The aim is to find the share of Au replaced by Ag at which Au (fcc) has a linear thermal expansion coefficient at 300 K of 14.75 ×10⁻⁶/K, within 0.06 ×10⁻⁶/K. The runs were made with PBEsol in VASP 6.6.1. Only the settings 0, 25, 50, 75 and 100 % are available for runs.

The first run, at 100 %, gives 16.68 ×10⁻⁶/K.

The first run used a setting at one end of the available range, and its result was too high. Only settings on one side of it remain, so the next run uses 75 %, which gives 15.71 ×10⁻⁶/K.

The last two results, joined by a straight line, reach the target at about 50 %. A run at 50 %, the nearest setting, gives 14.92 ×10⁻⁶/K.

The result approached the target but fell short, so the search continues at 0 %, which gives 14.55 ×10⁻⁶/K.

A linear estimate from the last two results places the target near 27 %, so the next run is at 25 %, the closest setting. It gives 14.63 ×10⁻⁶/K.

Since the results for 25 % and 50 % bracket 14.75 ×10⁻⁶/K but neither is within the tolerance, no available setting meets the target. The closest result, 14.63 ×10⁻⁶/K, comes from 25 %. A linear estimate between the two puts the target at approximately 35 %.